The question is which thickness of a film with (100) faces brings the mean nearest-neighbour distance of OsSb2 (Pnnm) to 2.623 Å, within 0.002 Å. It is answered with SevenNet-0 in SevenNet. Values are available at 6, 8.9, 11.9 and 14.9 Å. Other settings have no entries.

The first run, at 8.9 Å, gives 2.602 Å. The result is below the target. A second run at 11.9 Å shows the direction. It gives 2.611 Å.

The last step helped, but not enough. Next is 14.9 Å. It gives 2.623 Å. This is within the tolerance. The search ends here.